Which of 9 films with (11-20) faces has a surface energy of 0.846 J/m², within 0.080 J/m²? We calculate the surface energy with PET-OMat-S in UPET 0.3.1, one candidate at a time. For each candidate, the mean nearest-neighbour distance is available from earlier calculations:

| candidate | crystal structure | film | mean nearest-neighbour distance (Å) |
|---|---|---|---|
| AlB2AsP2(11-20) | P3m1 | 3.5 Å | 1.969 |
| Y2CoAgBi2(11-20) | R3m | 9.3 Å | 2.737 |
| Fe2TeSe(11-20) | R-3m | 5.5 Å | 2.434 |
| AlGaInP3(11-20) | P3m1 | 6.0 Å | 2.390 |
| CoNiMoSi3(11-20) | R3m | 3.8 Å | 2.293 |
| TaSi2SnC2(11-20) | P3m1 | 4.7 Å | 1.998 |
| Zr2Hf2C3N(11-20) | R-3m | 6.5 Å | 2.136 |
| TaN(11-20) | WC type | 7.4 Å | 2.143 |
| Bi(11-20) | R-3m | 11.5 Å | 3.018 |

We can use a trend from earlier results for films with (11-20) faces: those with a larger mean nearest-neighbour distance mostly show a lower surface energy.

1. The first candidate is Bi(11-20), and its surface energy comes out as 0.540 J/m².
2. The result is too low. Going to a smaller mean nearest-neighbour distance leads us to Y2CoAgBi2(11-20) (mean nearest-neighbour distance 2.737 Å), with a result of 0.837 J/m².

This crystal meets the target within the tolerance, and no further candidates need to be checked.